# Screening of crystals of four elements by formation energy

A formation energy of -1.65 eV/atom, within 0.09 eV/atom, was sought among 11 crystals of four elements by calculating one candidate at a time with PBE in the unnamed plane-wave code.

Values of the mean nearest-neighbour distance, obtained in earlier calculations, are available for all candidates and are listed below.

```
candidate	structure	mean nearest-neighbour distance (Å)
ZnPb2Se2S	I-4m2	2.70
K4CrPtF12	R-3m	2.14
Li2MgNb2O7	I4/mmm	2.03
AlGaIn2Se6	Cm	2.56
TiTaAlC	P-3m1	2.33
Ba2CoMoO6	Fm-3m	2.15
Mn6AlAuC2	P4/mmm	2.09
TiNbAl2Co4	R-3m	2.54
ScInSi2O7	C2	1.73
Cu2HgSnS4	I-42m	2.38
Si4Ge2SnC	Cm	2.22
```

Among crystals of four elements, a larger mean nearest-neighbour distance has been found in earlier results to go mostly with a higher formation energy, and the choice of candidates was guided accordingly.

The first candidate is ScInSi2O7, whose formation energy was calculated as -2.68 eV/atom. As the value fell short of the target, Li2MgNb2O7, whose mean nearest-neighbour distance is larger at 2.03 Å, was calculated next and gave -2.41 eV/atom. Too low a result led to the choice of a crystal with a larger mean nearest-neighbour distance, namely Si4Ge2SnC (2.22 Å), which yielded 0.27 eV/atom. A straight line through the last two results indicates a mean nearest-neighbour distance near 2.08 Å. Among those left, Mn6AlAuC2 (2.09 Å) is nearest and gave -0.14 eV/atom. A mean nearest-neighbour distance between 2.03 Å and 2.09 Å was indicated for the wanted crystal by the results obtained so far and by the rule that guided the search. No remaining candidate has a mean nearest-neighbour distance within that range, and the search was concluded with no crystal found after four runs. The closest value among the crystals examined was -2.41 eV/atom, for Li2MgNb2O7.